Here the goal is a maximum zone-centre phonon frequency without LO shift of 383 cm⁻¹, to within 20 cm⁻¹, among 12 crystals of three elements. I did the calculations one by one with PBE in SIESTA.

Here is the volume per atom for each candidate, taken from earlier calculations:

\begin{tabular}{lr}
\hline
candidate & volume per atom (Å³) \\
\hline
Au2BrCl (P4/mmm) & 21.41 \\
Ni2SiGe (P2\_1/m) & 13.11 \\
NaInTe2 (I4/mcm) & 31.95 \\
GaAl3N4 (P-43m) & 10.99 \\
HfPtSi (half-Heusler) & 18.96 \\
BaCd3S4 (Pm-3m) & 24.62 \\
SiGeO4 (Cmmm) & 9.02 \\
LiWO3 (R-3c) & 10.76 \\
LaRu2As2 (I4/mmm) & 19.43 \\
NaRuO2 (R-3m) & 11.16 \\
TiRu2Mo (P4/mmm) & 14.80 \\
Sc3SnC (Pm-3m) & 18.70 \\
\hline
\end{tabular}

In earlier results for crystals of three elements, the ones with a larger volume per atom mostly had a lower maximum zone-centre phonon frequency without LO shift, which is what I used here. For HfPtSi, my first candidate, the maximum zone-centre phonon frequency without LO shift is 267 cm⁻¹. To bring the value up, TiRu2Mo is chosen for its smaller volume per atom (14.80 Å³). Result: 279 cm⁻¹. That is too low. The next candidate has a smaller volume per atom. It is NaRuO2, at 11.16 Å³, and it gives 486 cm⁻¹. Linearly, the last two results point to a volume per atom of about 12.97 Å³. The nearest remaining crystal is Ni2SiGe with 13.11 Å³. It comes out at 380 cm⁻¹. This crystal is the one I was searching for.